At which biaxial strain in the (001) plane does the c-axis lattice thermal conductivity at 300 K of La2TeO2 (I4/mmm) reach 2.99 W/(m K), within 0.10 W/(m K)? Calculations with PBEsol in VASP 6.6.1 answer this. The available runs use 0, +1.5, +3 and +4.5 %, and nothing lies in between.

We start at 0 % and obtain 4.40 W/(m K). The search starts at the end of the available range, but the value there is too high. As a result, every remaining candidate lies on one side, and +1.5 % comes next. It yields 3.84 W/(m K).

Still not far enough, so the search moves further to +3 %, which gives 2.99 W/(m K). This meets the target of 2.99 W/(m K) within the tolerance, after three runs in total.